Searching films that contain gallium for a target ionisation energy

Which of 9 films that contain gallium has an ionisation energy of 7.17 eV, within 0.03 eV? We answer this one candidate at a time. Each calculation uses HSE06@PBE in GPAW 26.7.0. A separate relaxation with PBE gave the crystal structures.

The table gives the band gap for each candidate. These values come from earlier calculations.

```
candidate         crystal structure                    film  band gap (eV)
Al3Ga2As3P2(100)               Imm2                   8.0 Å            1.9
Ga3In2P5(010)                    Cm                   6.0 Å            1.2
LiGaO2(110)                  P4/mmm                   4.2 Å            2.8
Al2GaSb3(010)                  Imm2                  19.8 Å            1.1
Ga4AsP2N(100)                     –   8 Å, N at the surface            2.1
GaInP2(100)                  Pmn2_1                   4.0 Å            2.7
GaAlN2(100)                  Pmn2_1                   4.8 Å            2.8
AlGaInAs3(010)                 Imm2                   4.2 Å            2.0
Al2GaAs2P(010)                    –  12 Å, P at the surface            1.7
```

We limit the rule to films that contain gallium. For these, earlier results show that a larger band gap mostly means a higher ionisation energy. The next candidate is chosen accordingly.

We start with GaInP2(100). The result is 6.15 eV. This is too low. So a crystal with a larger band gap comes next. That is LiGaO2(110), with a band gap of 2.8 eV. It gives 7.17 eV. This matches the target of 7.17 eV. The crystal sought is found after two runs.